Among 12 crystals of space group P4/mmm that contain fluorine, the aim is to find one whose elastic constant C33 is 126.31 GPa, within 10.00 GPa. Each candidate is calculated in turn with SevenNet-l3i5 using SevenNet 0.13.0. For each candidate, the formation energy is already known from earlier calculations:

| candidate | formation energy (eV/atom) |
|---|---|
| TaNbO4F2 | -2.76 |
| NaCuF2 | -1.82 |
| Mg2SnPF3 | -1.88 |
| CuAgF2 | -0.88 |
| KCuF2 | -1.69 |
| CdPbF4 | -2.32 |
| RbNb4O5F | -2.25 |
| CsPbIF2 | -1.97 |
| Sr2AsF | -2.16 |
| K2ReCl2F4 | -1.70 |
| YHF2 | -2.85 |
| NbSF2 | -2.02 |

For crystals of space group P4/mmm that contain fluorine, earlier results suggest that the elastic constant C33 is mostly lower where the formation energy is higher. The choice of candidates follows this trend. The first candidate is TaNbO4F2, with an elastic constant C33 of 331.31 GPa. To bring the value down, a crystal with a higher formation energy is chosen: K2ReCl2F4, at -1.70 eV/atom. It gives 35.43 GPa. Joining the last two results with a straight line points to a formation energy of roughly -2.03 eV/atom. Of those left, NbSF2, at -2.02 eV/atom, is nearest. It gives 319.15 GPa. A linear estimate places the target at a formation energy of about -1.80 eV/atom. The nearest candidate still available is NaCuF2, with -1.82 eV/atom, and its result is 101.44 GPa. By a linear estimate from the last two results, the target lies near a formation energy of -1.84 eV/atom. The closest remaining candidate is Mg2SnPF3 (-1.88 eV/atom), which gives 132.36 GPa. That matches the target of 126.31 GPa, and the search stops with this crystal.